**Searching among point defects in crystals that contain aluminium for a target maximum gap near the Fermi level**

Here the search runs over 11 point defects in crystals that contain aluminium, seeking a maximum gap near the Fermi level of 1.698 eV within 0.100 eV. We compute one candidate at a time, with PBE+D3(BJ) in VASP 6.6.1.

The following table collects the distance to the site's neighbours of the candidates, as found in earlier calculations.

\begin{tabular}{lrrr}
\hline
candidate & crystal structure & defect & mean distance to neighbours (Å) \\
\hline
AlInO3 & R3m & 8.33\% N & 1.9123 \\
Al8Se7S & P3m1 & As-doped, cell of 64 atoms & 2.3956 \\
Al4TeSeS2 & P3m1 & Ge-doped, cell of 32 atoms & 2.6001 \\
Al2Cu2Bi2S3Cl8 & P6\_3/m & Sb-doped, cell of 34 atoms & 2.6065 \\
AlN & rock salt & S-doped, cell of 32 atoms & 2.2243 \\
Al2SeS & P-6m2 & As-doped, cell of 32 atoms & 2.4079 \\
AlPS4 & P222 & F-doped, cell of 24 atoms & 2.3696 \\
Al4TeSe2S & P3m1 & Si-doped, +0.75\% biaxial strain in the (0001) plane, cell of 32 atoms & 2.4328 \\
Al4Te2SeS & P3m1 & Ge-doped, cell of 32 atoms & 2.5416 \\
AlClO & Pmmn & N-doped, cell of 24 atoms & 1.9616 \\
Al3Tl3TeSe5 & Cm & Ge-doped, cell of 36 atoms & 2.7104 \\
\hline
\end{tabular}

Earlier results for point defects in crystals that contain aluminium show that those with a larger distance to the site's neighbours mostly have a smaller maximum gap near the Fermi level. This guides the choice of the next candidate.

The search begins with As-doped Al8Se7S, which gives 0.707 eV. The result lies below the target. We therefore move to S-doped AlN, with a smaller distance to the site's neighbours of 2.2243 Å, and obtain 3.308 eV. The linear estimate from the last two results places the target near a distance to the site's neighbours of 2.3303 Å. The closest remaining candidate is F-doped AlPS4, at 2.3696 Å, which yields 1.697 eV. That matches 1.698 eV within the tolerance, so this crystal is the one sought, found after three runs.